Finding the strain along [0001] under uniaxial stress that gives AlIn6As3P4 (R3m) a chosen volume per atom

Using PET-OMat-S in UPET, we look for the strain along [0001] under uniaxial stress that brings the volume per atom of AlIn6As3P4 (R3m) to 26.978 Å³, within 0.010 Å³. Only the settings -0.5, 0, +0.5 and +1 % are available for runs.

We start at 0 %, which gives 26.895 Å³. So far the result is too low, and we know that stretching a crystal usually gives it more volume. That points to +1 % as the next setting. It gives 27.059 Å³. From a straight line through the last two runs, the target should lie near +0.51 %. A run at +0.5 %, the nearest setting on offer, gives 26.981 Å³. That is close enough to the target of 26.978 Å³, and the search stops after three runs.